The task is to find a crystal among 10 crystals that contain arsenic whose longitudinal speed of sound is 6.44 km/s. A deviation of 0.10 km/s is allowed. We calculate one candidate after another with PET-MAD-S 1.6 in UPET.

For each candidate, the volume per atom is already known from previous calculations. The table collects them.

```
candidate              volume per atom (Å³)
ZnCdAsI (R3m)                         30.89
AlIn2SbAs2 (I-4m2)                    28.39
TaNb3As2N2 (Cm)                       14.04
Cu2AgAsSe4 (I-42m)                    22.81
NaScAg2AsP (P321)                     18.98
CdPbAsP (P-4)                         28.38
AlGa7Sb4As4 (Pm)                      25.82
ZnSnSbAs (I2_12_12_1)                 28.25
AlGaAsN (Pmm2)                        16.05
HfTl2As2S6 (P-3)                      26.08
```

We know something about crystals that contain arsenic from earlier results. When their volume per atom rises, their longitudinal speed of sound mostly falls. So a candidate with a larger volume per atom likely has a lower longitudinal speed of sound.

1. AlGaAsN is calculated first. Its longitudinal speed of sound is 6.23 km/s.
2. The last result is too low. We therefore try TaNb3As2N2, whose volume per atom of 14.04 Å³ is smaller. This gives 6.47 km/s.

The value agrees with 6.44 km/s within the tolerance. So this crystal is the one we wanted.